Finding the thickness of a film with (100) faces that gives NaZnP (P4/nmm) a target mean nearest-neighbour distance

Using PBEsol in VASP, I searched for the thickness of a film with (100) faces that gives NaZnP (P4/nmm) a mean nearest-neighbour distance of 2.5840 Å, within 0.0003 Å. Only the settings 6, 8, 10 and 12 Å can be calculated here.

My first run is at 8 Å and yields 2.5612 Å. The value is too low. With only one run the direction is unknown, so I try 10 Å next, which gives 2.5842 Å. It meets the target of 2.5840 Å within the tolerance, so I made no further runs.